**Finding the strain along [100] under uniaxial stress at which MnCdTe2 (Cm) attains a chosen band gap**

The aim here is to find at which strain along [100] under uniaxial stress the band gap of MnCdTe2 (Cm) comes to 2.214 eV, within 0.006 eV. I answer this with HSE06 calculations in VASP. The structures used here had been relaxed with PBEsol in advance. Calculations can be carried out only at the following settings: -1.5, 0, +1.5 and +3 %.

The first run, at 0 %, gave 2.276 eV.

The result is too high, but one point cannot show the direction of change, so I added a run at +3 %. This gave 2.170 eV.

A linear estimate from the last two runs places the target near +1.8 %. I therefore ran at +1.5 %, the closest setting available, and obtained 2.217 eV.

This is close enough to 2.214 eV to fall within the tolerance, so no further runs were needed.